# Which of the crystals that contain aluminium has the required mean nearest-neighbour distance

The task is to find which of 13 crystals that contain aluminium has a mean nearest-neighbour distance of 1.928 Å, within 0.030 Å. The mean nearest-neighbour distance is computed with SevenNet-l3i5+D3(BJ) in SevenNet, one candidate at a time. The mean atomic mass is already known for every candidate and is listed below.

```
candidate            mean atomic mass (u)
Al2Ga3InAs6 (P31m)                  68.96
Al5GaIn2Sb4As4 (P1)                 76.31
Al2AsP (P-4m2)                      39.96
Y2ScAlN4 (P-42m)                    38.22
InAlSb2 (R3m)                       96.33
Al6GaN7 (R3m)                       23.55
YScAl2O6 (P-3m1)                    28.38
Sc2AlGaO6 (P-6m2)                   28.26
Al4GaAs4P (I-4)                     50.83
LiZr2AlO6 (Pmm2)                    31.24
Al2TeSe (R3m)                       65.13
Al2GaB3N6 (Cm)                      20.01
Al6TeSe2S3 (Cm)                     45.30
```

Earlier results for crystals that contain aluminium show that those with a higher mean atomic mass mostly have a larger mean nearest-neighbour distance. We use this to guide the choice of the next candidate.

First up is Al2TeSe, with a calculated mean nearest-neighbour distance of 2.556 Å. To bring the value down toward the target, we try a lower mean atomic mass. Al2GaB3N6, at 20.01 u, gives 1.611 Å. According to a straight line through the two most recent results, the target corresponds to a mean atomic mass of about 35.15 u. The candidate closest to this value is Y2ScAlN4, with 38.22 u, and it produces 2.053 Å. The last two results, joined by a straight line, indicate a mean atomic mass of about 33.07 u. The next candidate is therefore LiZr2AlO6, whose mean atomic mass of 31.24 u is closest, and the calculation gives 1.981 Å. A straight line through the last two results suggests a mean atomic mass near 26.10 u. Sc2AlGaO6, at 28.26 u, is the nearest remaining candidate and yields 1.943 Å. This crystal falls within the tolerance of the target, so the search ends with it.